Target band gap among crystals of space group P3m1 that contain carbon

The search covers 13 crystals of space group P3m1 that contain carbon. Band gap is calculated successively with optB88-vdW in CP2K until a value within 0.05 eV of 1.10 eV is found. The calculations use structures previously relaxed with PBEsol. Known values of mean atomic mass for all candidates:

| candidate | mean atomic mass (u) |
|---|---|
| Si5Ge3PbC3 | 50.1 |
| SiC | 20.0 |
| ZrSi5Ge3C3 | 40.5 |
| Ta2VWC2 | 103.5 |
| Ge2Pb5C3 | 121.7 |
| HfSi4C5 | 35.1 |
| Si6GePb2C7 | 46.2 |
| HfSi5C6 | 32.6 |
| Si5GeC6 | 23.8 |
| ZrSi5C6 | 25.3 |
| TiSi5C6 | 21.7 |
| Si6GeSn2C7 | 35.2 |
| Si4SnC5 | 29.1 |

For crystals of space group P3m1 that contain carbon, earlier results indicate that the band gap is mostly smaller where the mean atomic mass is higher. Candidates are selected accordingly.

First calculated: ZrSi5Ge3C3, with a band gap of 0.00 eV.

The value is too low. TiSi5C6, whose mean atomic mass is lower at 21.7 u, is calculated next and gives 1.14 eV.

This is the crystal being searched for, and the search ends.